### Search among crystals that contain fluorine for a set band gap

Search among 9 crystals that contain fluorine for a band gap of 6.5 eV, tolerance 0.2 eV. Method: revPBE+D3(BJ) in CP2K, one candidate per run. Geometry relaxation was done with a different method, PBEsol, before these calculations.

The mean atomic mass of each candidate is already known:

```
candidate  structure  mean atomic mass (u)
Li3AgF4        Im-3m                    26
Sr3CaHF7        Amm2                    36
KNaMgF4         I4mm                    23
Sr3ZnHF7        Amm2                    39
LiAgF2        P4/mmm                    38
Sr3MgHF7        Amm2                    35
AgF        CsCl type                    63
LiF        CsCl type                    13
BaSr3HF7        Amm2                    45
```

For crystals that contain fluorine, earlier results show a trend: those with a higher mean atomic mass mostly have a smaller band gap. The search uses this. We start with LiF. Result: 8.1 eV. Too high. We choose KNaMgF4, with a higher mean atomic mass of 23 u. It gives 6.6 eV. This crystal fits the target 6.5 eV. The search ends here, after two runs.